### Search among crystals of space group Pm for a target minimum direct gap

Target: a minimum direct gap of 4.178 eV, within 0.100 eV. Candidates: 8 crystals of space group Pm. Method: vdW-DF-cx in SIESTA, one candidate per run. The crystal structures were relaxed beforehand with PBE.

The following table gives the mean atomic mass of each candidate, known before the search.

```
candidate     mean atomic mass (u)
MgZnO2                       30.42
HfSn3O8                      55.22
Si5GeN8                      23.22
GaIn2BP4                     54.26
Zn2Hg2TeSeS2                100.33
TaNbO5                       50.55
GaIn2BN4                     45.78
Si2GeN4                      26.40
```

The search is guided by earlier results for crystals of space group Pm, in which a higher mean atomic mass mostly came with a smaller minimum direct gap. The first candidate is GaIn2BP4. Its minimum direct gap comes out as 0.216 eV. The value is too low. The candidate Si5GeN8 has a lower mean atomic mass, 23.22 u, and its result is 4.111 eV. This crystal is the one sought, and the search stops after two runs.